# Finding the biaxial strain in the (0001) plane that gives ScGa2InO6 (R3) a wanted minimum direct gap

At which biaxial strain in the (0001) plane does the minimum direct gap of ScGa2InO6 (R3) reach 2.51 eV, within 0.01 eV? This is answered with PBE calculations in SIESTA. The available settings are -1.5, -0.75, 0, +0.75 and +1.5 %. Runs at other values are not possible.

We start at +0.75 % and obtain 2.44 eV. Too low. One run alone does not tell which way to move, so a second run follows at 0 %, giving 2.51 eV. The result falls within the tolerance. No further runs are needed.